The aim is to find a crystal among 11 crystals that contain palladium whose degree of spin polarisation near the Fermi level is 61 %, accurate to 2 %. Candidates are run one at a time with PW91 in GPAW. Structures were not relaxed in these runs but taken from a prior relaxation with PBE. The following table lists the candidates together with their mean atomic mass, known beforehand.

| candidate | structure | mean atomic mass (u) |
|---|---|---|
| CoCuPd | P3m1 | 76 |
| CoNiPd | P3m1 | 75 |
| MnCoPd3Pt3 | P-4m2 | 127 |
| MnFeNiPd | Pmmm | 69 |
| Co2NiPdPt2 | C2/m | 112 |
| CoPdPt | P3m1 | 120 |
| MnCoNi3Pd3 | P-4m2 | 76 |
| FePd | P4/mmm | 81 |
| Fe2CoPd | P-6m2 | 69 |
| CoPdGe | P3m1 | 79 |
| CoNi2Pd | P-6m2 | 71 |

The choice is guided by earlier results for crystals that contain palladium, in which candidates with a higher mean atomic mass mostly have a lower degree of spin polarisation near the Fermi level.

Starting with CoCuPd, the result is 66 %. The result is too high. Choosing a higher mean atomic mass, we take FePd, whose mean atomic mass is 81 u, and get 61 %. This is the crystal in question, found after two runs.